### Reaching a chosen density in Ag2AuSn (Pmm2) by adjusting the biaxial strain in the (010) plane

This work finds, by PBEsol calculations with VASP 6.6.1, the biaxial strain in the (010) plane for which the density of Ag2AuSn (Pmm2) equals 11.92 g/cm³ to within 0.02 g/cm³. We considered exclusively the values -1.6, -0.8, 0, +0.8 and +1.6 %.

Starting from 0 %, the result is 11.73 g/cm³. Physical reasoning sets the next step: stretching a crystal usually lowers its density. As the value is too low, the search continues at -1.6 % and obtains 11.91 g/cm³. The result agrees with the target of 11.92 g/cm³ within the tolerance, and the search is complete.